**Finding the pressure that gives TiSiO4 (P-3m1) the wanted lattice parameter a**

The question for TiSiO4 (P-3m1) is which pressure puts its lattice parameter a at 5.430 Å, allowing 0.007 Å either way. We find out with PBE calculations in Quantum ESPRESSO. Only the settings 0, 2, 4, 6 and 8 GPa were available for the calculations.

The search begins at 8 GPa, with a result of 5.320 Å.

The value so far is too low. Since pressure usually shortens the lattice parameters, the next setting should lie on the side that corrects this, so we try 4 GPa, which gives 5.389 Å.

Going by a straight line through the last two runs, the target lies at about 1.6 GPa. So the next run is at 2 GPa, the nearest possible setting, which gives 5.427 Å.

Since the result now agrees with the target within the tolerance, no further runs are needed.